### Choice of a crystal with a prescribed minimum direct gap from crystals of space group Imm2

The question here is which of 12 crystals of space group Imm2 has a minimum direct gap of 3.0 eV, within 0.1 eV. I calculated the minimum direct gap for one candidate at a time with r2SCAN in VASP 6.6.1.

For all candidates the mean atomic mass is known beforehand, as shown here.

```
candidate,mean atomic mass (u)
Mg2CdWO6,44.1
Lu4Cu4Se7S,96.2
ScAlInN3,38.1
In3SbP2,88.0
Cd3Te2Se,111.9
Mg2PbTe2Se,98.3
Al3SbP2,44.1
Zr2SiGeO8,34.3
Zn2Hg2SnS5,81.1
Ga3SbP2,65.5
YAlGaN3,37.9
NaNO2,17.2
```

Earlier results for crystals of space group Imm2 show that those with a higher mean atomic mass mostly have a smaller minimum direct gap, and I used this to guide the choice. A first calculation for Lu4Cu4Se7S gave 1.6 eV. With the result too low, a lower mean atomic mass was called for, and Mg2CdWO6 (44.1 u) came next, giving 2.2 eV. The value was too low. NaNO2 has a lower mean atomic mass (17.2 u) and gave 3.0 eV. With this result inside the tolerance, this crystal is the one sought, found after three runs.